## Finding a target effective electron mass among crystals that contain tellurium

To find, among 12 crystals that contain tellurium, the one with an effective electron mass of 0.120 mₑ, within 0.030 mₑ, I calculated the candidates one by one using LDA in GPAW. The crystal structures themselves had been relaxed beforehand with r2SCAN.

From earlier calculations, the minimum direct gap of each candidate is already known, as the table below shows.

| candidate | minimum direct gap (eV) |
|---|---|
| In2TeS2 (I4_1md) | 1.410 |
| RbKTe3 (Cmc2_1) | 0.613 |
| ZnBeTe2 (Pmc2_1) | 1.875 |
| AlInCdTe4 (I-4) | 1.181 |
| MgAlInTe2S2 (C2) | 1.327 |
| K2TeCl6 (P2_1/c) | 2.787 |
| ScAlCdTe4 (I-4) | 1.435 |
| MgPb2TeO6 (Fm-3m) | 2.509 |
| Be5CdTe6 (P31m) | 2.297 |
| Li2HfTeO6 (R3) | 3.612 |
| GeSn2Te2Se (P3m1) | 0.443 |
| Zn3Te2Se (Imm2) | 0.831 |

For crystals that contain tellurium, earlier results show the minimum direct gap and effective electron mass mostly rise together: where the minimum direct gap is larger, the effective electron mass is mostly larger as well. That guided the choice. To begin with I took Li2HfTeO6, which gave 0.807 mₑ. To bring the value down, the next candidate needed a smaller minimum direct gap, so I took AlInCdTe4 (1.181 eV), which gave 0.120 mₑ. This is therefore the crystal the search was meant to find, reached after two runs.